## Finding the pressure that gives WMoSeS3 (P3m1) a chosen band gap

Problem: find the pressure for which the calculated band gap of WMoSeS3 (P3m1) lies within 0.01 eV of 0.61 eV. Method: PBE+D3(BJ), in GPAW. Only the following settings are available for runs: 0, 1, 2 and 3 GPa.

Starting at 0 GPa, we find 0.74 eV. The result at the extreme setting exceeds the target, which leaves settings on a single side. Of these, 2 GPa is the next to run, and it returns 0.61 eV. That is within the tolerance, and the search is complete.